Calculations with PET-OMAD-S in UPET were run on one candidate at a time to find which of 9 crystals of space group I4/mmm had a longitudinal speed of sound of 8.91 km/s, within 0.20 km/s.

Earlier calculations had already given mean nearest-neighbour distance for every candidate. These values are listed below.

\begin{tabular}{lr}
\hline
candidate & mean nearest-neighbour distance (Å) \\
\hline
LiNi2P2 & 2.319 \\
Au3Pt5 & 2.796 \\
Sc3GaN4 & 2.188 \\
Al3InN4 & 2.045 \\
CaRh2P2 & 2.448 \\
SrRh2P2 & 2.515 \\
TlPd3 & 2.796 \\
Zn2Pd3 & 2.577 \\
BaRh2P2 & 2.536 \\
\hline
\end{tabular}

Among crystals of space group I4/mmm, a larger mean nearest-neighbour distance had mostly gone with a lower longitudinal speed of sound in earlier results, and the choice was guided by this. The first candidate was BaRh2P2, with a longitudinal speed of sound of 4.67 km/s. The result was below the target, so the next candidate had a smaller mean nearest-neighbour distance. This was Al3InN4 (2.045 Å), which gave 8.92 km/s. This crystal was accepted as the one sought, which ended the search.